My aim was to find a crystal among 14 crystals of three elements with a band gap of 2.991 eV, allowing a deviation of 0.200 eV. Each candidate was calculated separately with PBEsol in GPAW 26.7.0. For the geometry of each crystal I used structures relaxed earlier with LDA. The candidates and their known mean atomic mass are given in the following table.

| candidate | structure | mean atomic mass (u) |
|---|---|---|
| GeSn6C5 | P3m1 | 70 |
| MgSiO3 | C2/m | 20 |
| ScBiO3 | P3m1 | 60 |
| ScInN2 | P3m1 | 47 |
| MgZnO2 | P-4m2 | 30 |
| InCuTe2 | I-42d | 108 |
| H4NF | P6_3mc | 6 |
| ScInO3 | P3m1 | 42 |
| ZnSnTe2 | I4/mcm | 110 |
| SnSiO4 | P-6m2 | 35 |
| InAuTe2 | P-6m2 | 142 |
| HfSi3O8 | R3m | 33 |
| WMo3N2 | C2/m | 83 |
| Hf3TiN4 | Pm-3m | 80 |

I chose the next candidate based on earlier results for crystals of three elements, where a higher mean atomic mass usually comes with a smaller band gap.

My first calculation was for MgSiO3, with a result of 4.730 eV.

Because the result was too high, I looked for a higher mean atomic mass and chose ScInN2 at 47 u. I got 1.149 eV.

A linear estimate from the last two results pointed to a mean atomic mass of about 33 u. I picked HfSi3O8, with 33 u, as the closest remaining crystal and obtained 4.644 eV.

I drew a straight line through my last two results, which reaches the target at a mean atomic mass of roughly 40 u. I therefore chose ScInO3, whose mean atomic mass is 42 u, and got 2.344 eV.

A straight line through the last two results puts the target at a mean atomic mass of about 39 u. Of the candidates left, SnSiO4 (35 u) comes nearest, and it gave 2.932 eV.

This crystal is the one I was looking for, so the search ended there.